The question was at which pressure the maximum zone-centre phonon frequency without LO shift of NaCu3O2 (R-3m) reaches 688.64 cm⁻¹, to within 4.00 cm⁻¹. I've tried to answer it with PBEsol calculations in VASP. The set-up only allows runs at 0, 2.5, 5 and 10 GPa, so I can't check any intermediate values.

To begin with I did a run at 0 GPa and got 663.05 cm⁻¹.

The first run used a setting at one end of the range, and its result was too low. That leaves only the settings on one side, so I tried 2.5 GPa next, which gave 685.94 cm⁻¹.

That falls within the tolerance, so no further runs were needed.